The target is an in-plane stress of 1.0 GPa for In6As5N (P31m), with a tolerance of 0.2 GPa. The setting varied is the biaxial strain in the (0001) plane. Each run uses GFN1-xTB in tblite. Calculations are available only at -2.4, -1.2, +1.2 and +2.4 %.

The first run is at -1.2 %. It gives -1.1 GPa.
A result that is too low calls for a change of setting. The change is chosen because more stretching needs more tensile stress. +2.4 % is taken next. It yields 2.1 GPa.
A linear estimate gives about +1.2 %. The run is made at +1.2 %, as close as the settings allow. The result is 1.1 GPa.
This is within the tolerance. The search ends here.